At which strain along a shortest lattice vector under uniaxial stress does the electron affinity of GaSe (single layer) come to 3.65 eV, within 0.01 eV? Calculations with r2SCAN, run in GPAW, are used to answer this. Only the settings 0, +0.5, +1 and +1.5 % can be used for runs.

First, +1.5 % is tried, giving 3.69 eV. An extreme setting was used first and produced a result above the target. Only one side of the range is left to search. +0.5 % gave 3.61 eV. A straight line through the two latest results meets the target at about +1.00 %. The setting +1 % is taken as nearest and gives 3.65 eV. The target of 3.65 eV is met within the tolerance. The search is complete after three runs.